Identifying a crystal with a set band gap among crystals that contain sulfur

Which of 13 crystals that contain sulfur has a band gap of 3.7 eV, within 0.1 eV? We calculate band gap for one candidate at a time, at the r2SCAN+D4 level with the unnamed plane-wave code. The table below lists the formation energy of each candidate, known from earlier calculations.

| candidate | formation energy (eV/atom) |
|---|---|
| Ga2SiS (I-42d) | -0.3627 |
| Na2In3AgS6 (C2/m) | -0.9856 |
| AgSbSeS (R3m) | -0.2404 |
| Ga2Ag2Se3S (P3m1) | -0.1206 |
| LiH3CS3 (Pna2_1) | -0.2957 |
| In4Se3S (Pm) | -0.6907 |
| LiGaS2 (I-42d) | -1.2528 |
| AlAgSiS4 (I-4) | -0.9032 |
| GaInS2 (P6_3mc) | -0.7589 |
| H3C4S2NO (P-1) | -0.2011 |
| NaH3SO5 (Cc) | -1.4832 |
| Cu3AsS4 (P-43m) | -0.3281 |
| In6Te2SeS3 (Cm) | -0.6118 |

Within crystals that contain sulfur, previous results link a higher formation energy mostly to a smaller band gap. The next candidate is chosen with this in mind.

For AlAgSiS4, the first candidate, the calculated band gap is 3.4 eV. A lower formation energy is needed, and Na2In3AgS6 (-0.9856 eV/atom) is calculated next, returning 1.3 eV. The result for Na2In3AgS6 moved away from the target, against the rule of thumb, so formation energy is not the only factor. The search continues. Next is NaH3SO5, whose formation energy of -1.4832 eV/atom is lower. Its result is 6.3 eV. From a straight line through the two latest points, the target lies near a formation energy of -1.2244 eV/atom. We calculate LiGaS2, at -1.2528 eV/atom, and obtain 3.7 eV. Since this agrees with the target of 3.7 eV, the search ends with this crystal.